### Pressure required for a target minimum direct gap in ZnSiN2 (R-3m)

This record addresses the following question: at which pressure does the minimum direct gap of ZnSiN2 (R-3m) reach 4.39 eV, within 0.01 eV? The answer is determined by calculations with HSE06@PBE in GPAW. Before the present calculations, each structure was relaxed with PBEsol. The search is restricted to the computed settings, namely 0, 2, 4, 6 and 8 GPa.

At 0 GPa, the initial calculation yields 4.28 eV. A value that is too low at the outermost setting leaves only one direction open. This was the outcome of the first run, and the search continued with 2 GPa, which gave 4.33 eV. A straight line through the last two runs reaches the target at about 4.4 GPa. The nearest available setting is 4 GPa, which gives 4.39 eV. The search therefore ends, having required three runs in total.